Adjusting the thickness of a film with (11-20) faces to reach a required band gap of ZnS (P6_3mc)

A band gap of 2.64 eV, within 0.02 eV, is targeted for ZnS (P6_3mc) by varying the thickness of a film with (11-20) faces. All runs were made in GPAW with PBEsol. Apart from 3.8, 5.7, 7.6 and 9.5 Å, no settings are accessible to the runs.

Starting at 5.7 Å, the result is 2.69 eV. Too high a value is obtained. To find the direction, a further run was made at 3.8 Å, with a result of 3.03 eV. The last step went the wrong way, so 7.6 Å, on the other side, is tried next. It gives 2.64 eV. The target of 2.64 eV is thus met within tolerance, and the search stops here.